## Adjusting the biaxial strain in the (110) plane to give Co9S8 (Fm-3m) a chosen mean nearest-neighbour distance

The question here is at which biaxial strain in the (110) plane the mean nearest-neighbour distance of Co9S8 (Fm-3m) reaches 2.1321 Å, within 0.0010 Å. Calculations with r2SCAN in VASP 6.6.1 answer it. Keep in mind that we can only run the calculations at -1.5, -0.75, 0, +0.75 and +1.5 %, so the answer has to be one of those settings.

Starting at -0.75 %, the value is 2.1190 Å.

The current result is too low, and stretching a crystal usually moves its atoms apart. Putting those two together, the next setting to try was +0.75 %. It gave 2.1316 Å.

This is close enough to the target of 2.1321 Å, and the search ends after two runs.